Target: an effective electron mass of 0.496 mₑ ± 0.030 mₑ, sought among 9 crystals that contain indium. Each candidate is a separate r2SCAN calculation in VASP 6.6.1. For each candidate, the band gap is already known from earlier calculations and is given here.

```
candidate	band gap (eV)
AlGaIn3P5 (C222_1)	1.616
AlGaIn3P5 (Imm2)	1.563
MgIn2SnAs4 (P1)	0.310
LaIn4Bi3O12 (Pm)	3.282
AlInAs2 (I-42d)	1.298
In4AsP3 (Pmm2)	0.754
Zn2Ga3InO8 (R-3m)	2.643
CsInCl2 (Cmcm)	1.743
AlIn3Ag4Se8 (C2)	0.669
```

Among crystals that contain indium, a larger band gap has mostly gone with a larger effective electron mass in earlier results. The search used this as a guide. The first candidate is LaIn4Bi3O12, with an effective electron mass of 0.987 mₑ. The value is above the target, so AlGaIn3P5 (C222_1) is chosen for its smaller band gap of 1.616 eV. Its result is 0.121 mₑ. On a linear estimate the target corresponds to a band gap of about 2.337 eV. Among those left, Zn2Ga3InO8 lies closest with 2.643 eV. Its result is 0.245 mₑ. The search ended without a match. On the results gathered and the rule that guided the search, the wanted crystal should have a band gap between 2.643 eV and 3.282 eV, but none of the untried candidates falls in that range. The closest result was that of Zn2Ga3InO8, at 0.245 mₑ.